The task is to find which of 11 films with (100) faces that contain arsenic has a minimum direct gap of 0.86 eV, within 0.05 eV. The minimum direct gap is calculated with PBE in GPAW, one candidate at a time.

Previous calculations provide the mean nearest-neighbour distance for all candidates. They are shown in the table that follows.

```json
[
  {"candidate": "Al4GaAs5(100)", "crystal structure": "Imm2", "film": "6.1 Å", "mean nearest-neighbour distance (Å)": 2.47},
  {"candidate": "Ga5Sb4As(100)", "crystal structure": "Imm2", "film": "4.3 Å", "mean nearest-neighbour distance (Å)": 2.57},
  {"candidate": "Al2Ga3As5(100)", "crystal structure": "Imm2", "film": "4.1 Å", "mean nearest-neighbour distance (Å)": 2.43},
  {"candidate": "AlIn2As3(100)", "crystal structure": "I-4m2", "film": "6.4 Å", "mean nearest-neighbour distance (Å)": 2.58},
  {"candidate": "GaInAs2(100)", "crystal structure": "C2", "film": "8.4 Å", "mean nearest-neighbour distance (Å)": 2.53},
  {"candidate": "Al3AsP2(100)", "crystal structure": "I-4m2", "film": "3.9 Å", "mean nearest-neighbour distance (Å)": 2.33},
  {"candidate": "AlIn2AsP2(100)", "crystal structure": "Imm2", "film": "8.3 Å", "mean nearest-neighbour distance (Å)": 2.45},
  {"candidate": "Na3AsSe4(100)", "crystal structure": "P-42_1c", "film": "14.8 Å", "mean nearest-neighbour distance (Å)": 2.60},
  {"candidate": "AlGa2Sb2As(100)", "crystal structure": "Imm2", "film": "8.6 Å", "mean nearest-neighbour distance (Å)": 2.58},
  {"candidate": "Ga2InAs3(100)", "crystal structure": "I-4m2", "film": "8.3 Å", "mean nearest-neighbour distance (Å)": 2.52},
  {"candidate": "Al2GaAs3(100)", "crystal structure": "I-4m2", "film": "8.1 Å", "mean nearest-neighbour distance (Å)": 2.47}
]
```

Among films with (100) faces that contain arsenic, a larger mean nearest-neighbour distance has mostly gone together with a smaller minimum direct gap in earlier results, and the search makes use of this. The search starts with Al3AsP2(100). Its minimum direct gap is 2.18 eV. To bring the value down, we move to a larger mean nearest-neighbour distance and take GaInAs2(100), at 2.53 Å. The calculation gives 0.96 eV. A straight line through the last two results puts the target at a mean nearest-neighbour distance of about 2.55 Å. Of the remaining candidates, Ga5Sb4As(100) comes nearest, at 2.57 Å, and it gives 1.32 eV. With Ga5Sb4As(100) the value moved the wrong way. The mean nearest-neighbour distance guides the search, but it does not decide everything, and we carry on. Since the value is too high, the next candidate is Na3AsSe4(100), with a larger mean nearest-neighbour distance of 2.60 Å. Its result is 0.79 eV. This is too low, so the next candidate should have a smaller mean nearest-neighbour distance: AlIn2As3(100), with a mean nearest-neighbour distance of 2.58 Å. It gives 0.84 eV. With this, the crystal that matches the target of 0.86 eV has been found.